Question: at which biaxial strain in the (0001) plane does the basal-plane Drude plasma energy of Ta2C (CdI2 type) reach 3.66 eV, within 0.01 eV? We answer it with calculations using PBEsol in VASP. The available settings are -3.6, -2.4, -1.2 and 0 %. There are no runs at any other setting.

We start at 0 %. That gives 3.47 eV. Too low at an extreme setting means the search can only move one way. The next run uses -2.4 % and returns 3.66 eV. That is within the tolerance, so the search stops here.